For CsMgCl3 (R-3m), the share of Cl replaced by Br is sought at which the formation energy equals -2.0071 eV/atom, within 0.0100 eV/atom. Calculations with r2SCAN, carried out in VASP, provide the answer. Only the settings 0, 11.1, 55.6, 77.8 and 100 % are accessible to calculation.

The initial run is made at 11.1 %. It gives -2.2323 eV/atom. As the result is too low and its dependence on the setting is not yet known, a second run is carried out at 55.6 %. The value obtained is -2.1143 eV/atom. A linear estimate from the last two results places the target near 96 %. The run is therefore made at 100 %, the closest setting available, and yields -2.0034 eV/atom. The result is thus close enough to the target, and the search is complete after three runs.